**Dependence of the density of BaTe (rock salt) on share of Te replaced by Se**

Target: a density of 5.14 g/cm³ ± 0.01 g/cm³ for BaTe (rock salt). Setting varied: share of Te replaced by Se. Method: PBEsol in GPAW. Runs are available only at 0, 25, 50, 75 and 100 %.

Run 1 at 75 %: 5.10 g/cm³. Since the result lies below the target and the direction of change is not yet known, a second run follows at 100 %: 5.07 g/cm³. The last two results, joined by a straight line, point to about 42 %. We run the nearest available setting, 50 %, and obtain 5.14 g/cm³. The search is complete after three runs, since this value is within the tolerance.

All runs are collected in the following table, in the order of calculation.

| share replaced (%) | density (g/cm³) |
|---|---|
| 75 | 5.10 |
| 100 | 5.07 |
| 50 | 5.14 |